Our question: among 9 crystals that contain oxygen, which one has a band gap of 1.34 eV, to within 0.10 eV? Each candidate is calculated separately with HSE06 in PySCF. The structures used here were relaxed beforehand with r2SCAN, another method. Before starting, it helps to list what we already know: the mean atomic mass of every candidate.

| candidate | mean atomic mass (u) |
|---|---|
| TiO2 (rutile) | 27 |
| Ba3SnO (Pm-3m) | 109 |
| BaGeO3 (cubic perovskite) | 52 |
| Ba3SiO (Pm-3m) | 91 |
| HfPbO3 (P4mm) | 87 |
| Ba3GeO (Pm-3m) | 100 |
| K3AuO (Pm-3m) | 66 |
| Ag2SnPbO4 (P-6m2) | 76 |
| HfSnO4 (P-4m2) | 60 |

A useful pattern from earlier results: among crystals that contain oxygen, a higher mean atomic mass mostly comes with a smaller band gap. We will use this as a guide.

The first candidate is Ba3SiO, and its band gap comes out as 0.00 eV. To bring the value up toward the target, we try HfSnO4, with a lower mean atomic mass of 60 u. The result is 3.29 eV. If the mean atomic mass and the result were linked by a straight line, the target would sit at about 78 u. We choose Ag2SnPbO4, whose mean atomic mass of 76 u is closest, and get 0.76 eV. From a linear estimate through the last two points, the target lay near a mean atomic mass of 72 u. The nearest candidate left was K3AuO, with 66 u. Its result was 1.27 eV. This is within the tolerance of the target, so this crystal is the one we were looking for.